The question here is which biaxial strain in the (001) plane brings the density of CsPbCl3 (cubic perovskite) to 4.289 g/cm³, within 0.010 g/cm³. We answer it with PBEsol calculations in GPAW 26.7.0. Runs are possible at -3, -2, -1 and 0 %, and at no other settings.

We start at -3 % and get 4.438 g/cm³.
The value so far is too high. Since stretching a crystal usually lowers its density, the next setting to try is -2 %, which gives 4.361 g/cm³.
On a straight line through the last two points, the target sits at about -1.1 %. The closest setting available is -1 %, with a result of 4.285 g/cm³.
With this result inside the tolerance, the search is complete after three runs.